Which of 14 crystals of space group R3m has a maximum zone-centre phonon frequency without LO shift of 312.99 cm⁻¹, within 10.00 cm⁻¹? We calculate the maximum zone-centre phonon frequency without LO shift for one candidate at a time, with r2SCAN+D3(BJ) in VASP 6.6.1. Here are the candidates with their known mean atomic mass:

| candidate | mean atomic mass (u) |
|---|---|
| Ga2TeSe | 86.5 |
| GaSe | 74.3 |
| Ga2SeS | 62.6 |
| InSe | 96.9 |
| TaS2 | 81.7 |
| TiTe2 | 101.0 |
| BiSbTe3 | 142.7 |
| NbSe2 | 83.6 |
| SnSe2 | 92.2 |
| MoO2 | 42.6 |
| TiSe2 | 68.6 |
| Al2SeS | 41.2 |
| BiSb7 | 132.7 |
| MoTeS | 85.2 |

In earlier results for crystals of space group R3m, the maximum zone-centre phonon frequency without LO shift mostly falls as the mean atomic mass rises, so a higher mean atomic mass points to a lower maximum zone-centre phonon frequency without LO shift. This guides our choice.

1. The first candidate is Al2SeS, with a maximum zone-centre phonon frequency without LO shift of 481.87 cm⁻¹.
2. To come down, we choose GaSe, whose mean atomic mass is higher, at 74.3 u. Its result is 313.75 cm⁻¹.

That is close enough to the target of 312.99 cm⁻¹, so this crystal is the answer.